We look for a maximum zone-centre phonon frequency without LO shift of 434.3 cm⁻¹, within 20.0 cm⁻¹, among 12 crystals of three elements, calculating one candidate at a time with PET-MAD-S 1.6 in UPET.

From earlier calculations we already know the bulk modulus for each candidate:

```
candidate         bulk modulus (GPa)
ZrHf5N6 (P2/m)                225.27
Sn3Se2S (Immm)                 51.26
BaSrCl4 (P4/mmm)               35.44
Na3Li3Sb2 (P3m1)               21.08
AgAuSn (R3m)                   74.20
K2AgBr3 (P-3m1)                22.20
B8PN7 (Pm)                    321.87
Nb2SiC (R-3m)                 196.99
TaMo3As4 (P-6m2)              170.78
ZrHfSi2 (P2_1/m)              134.74
TiAl6W (Cmmm)                 133.96
Zr2Mo3N5 (P-6m2)              247.74
```

Earlier results for crystals of three elements show that those with a higher bulk modulus mostly have a higher maximum zone-centre phonon frequency without LO shift. We use this to guide the choice.

1. The first candidate is AgAuSn, with a maximum zone-centre phonon frequency without LO shift of 144.2 cm⁻¹.
2. The result is below the target, so we move to a higher bulk modulus. The crystal TaMo3As4, at 170.78 GPa, gives 270.4 cm⁻¹.
3. Fitting a straight line to the last two points suggests a bulk modulus of about 296.21 GPa. The candidate closest to that is B8PN7 (321.87 GPa): 1194.3 cm⁻¹.
4. From the last two results, a linear estimate gives a bulk modulus of about 197.58 GPa. We take Nb2SiC, the nearest remaining crystal at 196.99 GPa, and get 615.4 cm⁻¹.

After four runs, we stop. The results and the search rule point to a bulk modulus between 170.78 GPa and 196.99 GPa for the wanted crystal. No candidate left untried has a value there. The nearest we found was 270.4 cm⁻¹, for TaMo3As4.